# Searching crystals with the wurtzite structure for a target band gap

The task is to find which of 13 crystals with the wurtzite structure has a band gap of 1.1 eV, to within 0.1 eV. We work through the candidates one by one. The calculations use LDA (VWN) in FLEUR MaX-R8.1. The structures used here come from an earlier relaxation with r2SCAN. We already know the mean atomic mass for all candidates. The table shows these values.

| candidate | mean atomic mass (u) |
|---|---|
| AlP | 28.98 |
| NbN | 53.46 |
| InN | 64.41 |
| GeC | 42.32 |
| WN | 98.92 |
| GePb | 139.91 |
| TaN | 97.48 |
| CdSe | 95.69 |
| CdTe | 120.00 |
| ZnO | 40.69 |
| AlN | 20.49 |
| GaN | 41.87 |
| ZnSe | 72.18 |

Among crystals with the wurtzite structure, a higher mean atomic mass mostly goes with a smaller band gap. This is known from earlier results. It guided my choice.

We start with CdSe. The result is 0.3 eV. That value is too low. We move to a lower mean atomic mass and take ZnSe, whose mean atomic mass is 72.18 u. The result is 1.1 eV. ZnSe gives 1.1 eV, which is close enough to 1.1 eV. The search is finished after two runs.